We search 9 crystals of space group P4/mmm that contain ruthenium for an elastic constant C12 of 116.65 GPa, within 2.00 GPa. Candidates are calculated one by one with SevenNet-0 in SevenNet. From earlier calculations, the candidates have these formation energies:

```
candidate   formation energy (eV/atom)
BaSrRu2O6                      -1.7634
CoRuSi4                        -0.4336
VRuSi4                         -0.3146
Ba2RuSnO6                      -1.9876
TiNbAl2Ru4                     -0.7131
Al2FeRu                        -0.5419
CuRu                            0.2925
Al2RhRu                        -0.9302
V4CoRu                          0.2099
```

Earlier results on crystals of space group P4/mmm that contain ruthenium show formation energy and elastic constant C12 rising together in most cases. So a higher formation energy points to a higher elastic constant C12. Al2RhRu is tried first. Its elastic constant C12 is 158.39 GPa. This lies above the target. We move to a lower formation energy and pick BaSrRu2O6 (-1.7634 eV/atom). It gives 118.31 GPa. This crystal fits. No further candidate is needed.